Screening bismuth-doped crystals for a target substitution energy

To find a substitution energy of 0.84 eV, within 0.20 eV, among 12 bismuth-doped crystals, we calculate the substitution energy of single candidates in turn, with PET-OMat-S in UPET 0.3.1.

Earlier calculations give the following values of distance to the site's neighbours for the candidates.

| candidate | crystal structure | defect | mean distance to neighbours (Å) |
|---|---|---|---|
| Si3Ge3N8 | R-3m | Bi-doped, cell of 28 atoms | 2.1649 |
| Mg2Pd3Si | R-3m | Bi-doped, cell of 24 atoms | 2.7037 |
| Pb6Te5Se | P-3m1 | Bi-doped, cell of 36 atoms | 3.1233 |
| Si5Sn | P3m1 | Bi-doped, cell of 24 atoms | 2.6662 |
| MoN | P6_3/mmc | Bi-doped, cell of 32 atoms | 2.4077 |
| Ti5Sn3 | P6_3/mcm | Bi-doped, cell of 32 atoms | 2.9769 |
| S | P3_121 | Bi-doped, cell of 27 atoms | 2.5443 |
| RuTe2 | Pnnm | Bi-doped, cell of 24 atoms | 3.0080 |
| ScTaO4 | P2/c | Bi-doped, cell of 24 atoms | 2.1378 |
| TaWMoN3 | R3 | Bi-doped, +0.75% biaxial strain in the (0001) plane, cell of 24 atoms | 2.4520 |
| TaAs | I4_1md | Bi-doped, cell of 36 atoms | 2.7761 |
| TaNbVN3 | R3 | Bi-doped, cell of 24 atoms | 2.4061 |

For bismuth-doped crystals, earlier results suggest that distance to the site's neighbours and substitution energy mostly move in opposite directions. A candidate with a larger distance to the site's neighbours is therefore likely to have a lower substitution energy, and we choose accordingly.

First we calculate Bi-doped Mg2Pd3Si and find 1.81 eV.

The result is above the target. We therefore try Bi-doped TaAs, with a larger distance to the site's neighbours of 2.7761 Å, and obtain 3.00 eV.

The value for Bi-doped TaAs lies further from the target, which the rule of thumb did not predict. So the distance to the site's neighbours is not all that matters, and we go on. Since we are above the target, we choose a crystal with a larger distance to the site's neighbours. Bi-doped RuTe2, at 3.0080 Å, gives 2.53 eV.

This is too high, so we turn to a crystal with a larger distance to the site's neighbours: Bi-doped Pb6Te5Se, whose distance to the site's neighbours is 3.1233 Å. It gives 0.70 eV.

That is close enough to the target of 0.84 eV, so this crystal is our answer.